**The density of states near the Fermi level of crystals that contain niobium and the closest match to a target**

Which of 13 crystals that contain niobium has a density of states near the Fermi level of 0.72 states/eV per atom, within 0.02 states/eV per atom? The density of states near the Fermi level is calculated with vdW-DF-cx in SIESTA 5.4.2, one candidate at a time.

Known values of the mean atomic mass for all candidates:

\begin{tabular}{lrr}
\hline
candidate & structure & mean atomic mass (u) \\
\hline
NbC & rock salt & 52.46 \\
NaLiNbO2 & P3m1 & 30.97 \\
Zr2NbN3 & Immm & 52.90 \\
NbPtIrMo5 & Pmm2 & 119.99 \\
TiNbC & P3m1 & 50.93 \\
TiNbSi2 & Cmmm & 49.24 \\
TaNbW2 & Pmmm & 160.38 \\
BaNbO3 & cubic perovskite & 55.65 \\
NbRh3 & Cu3Au type & 100.41 \\
NbWSi4 & Amm2 & 64.85 \\
TiNbGe & P3m1 & 71.13 \\
TaNbS5 & Amm2 & 62.02 \\
ZrNbCN & P4/mmm & 52.54 \\
\hline
\end{tabular}

The search is guided by a trend seen in earlier results for crystals that contain niobium: where the mean atomic mass is higher, the density of states near the Fermi level is mostly higher as well.

The search starts with TiNbSi2, which gives 0.51 states/eV per atom. The value is too low. With a higher mean atomic mass of 71.13 u, TiNbGe is next and gives 0.76 states/eV per atom. A linear estimate from the last two results points to a mean atomic mass of about 67.63 u. The closest remaining candidate is NbWSi4, at 64.85 u, which gives 0.59 states/eV per atom. After three runs, no crystal has been found. The results and the guiding rule place the mean atomic mass of the wanted crystal between 64.85 u and 71.13 u. None of the remaining candidates has a mean atomic mass in this interval. The nearest value, 0.76 states/eV per atom, belongs to TiNbGe.